The question is which share of Ti replaced by Sn brings the formation energy of ZrTiO4 (Pmma) to -3.2568 eV/atom, within 0.0300 eV/atom. Each run uses MACE-MPA-0 in MACE. The search is limited to runs at 0, 25, 50, 75 and 100 %.

Run one: 25 %, with -3.1076 eV/atom. That is too high, and one run does not show which way to go. A second run at 75 % gives -2.7967 eV/atom. A straight line through the last two runs reaches the target at about 1 %. The nearest available setting, 0 %, gives -3.2688 eV/atom. The result lies within tolerance, and the search is complete after three runs.

Run log, in the order the calculations were made:

```json
[
  {"share replaced (%)": 25, "formation energy (eV/atom)": -3.1076},
  {"share replaced (%)": 75, "formation energy (eV/atom)": -2.7967},
  {"share replaced (%)": 0, "formation energy (eV/atom)": -3.2688}
]
```